The task was to find which of 12 crystals of space group P4/mmm that contain palladium had a mean nearest-neighbour distance of 2.48 Å, within 0.01 Å. The mean nearest-neighbour distance was calculated with PET-OMat-S in UPET for one candidate at a time. The table below gives the mean atomic mass of every candidate, which was known beforehand.

| candidate | mean atomic mass (u) |
|---|---|
| Fe9CoPd2 | 64.53 |
| MnFePd6 | 93.66 |
| AgPd | 107.15 |
| In4NiPd | 104.07 |
| FeNiPd2 | 81.84 |
| Al4Ni3Pd | 48.80 |
| Mn2ZnPd | 70.42 |
| SrPd2As2 | 90.06 |
| Fe5Co4Pd | 62.14 |
| ZnPd | 85.90 |
| Co3Pd | 70.80 |
| Fe5Co2Pd3 | 71.64 |

Previous results for crystals of space group P4/mmm that contain palladium pointed to a larger mean nearest-neighbour distance in those with a higher mean atomic mass, and this served as the guide for the search. The first candidate was ZnPd, whose mean nearest-neighbour distance came out at 2.67 Å. Since the value was too high, the next candidate had a lower mean atomic mass. This was Fe9CoPd2, with a mean atomic mass of 64.53 u, and it gave 2.51 Å. From the last two results, a linear estimate pointed to a mean atomic mass of about 60.52 u. Among the remaining candidates, Fe5Co4Pd was closest, with 62.14 u, and its result was 2.48 Å. That result matched 2.48 Å within the tolerance, so the search stopped after three runs.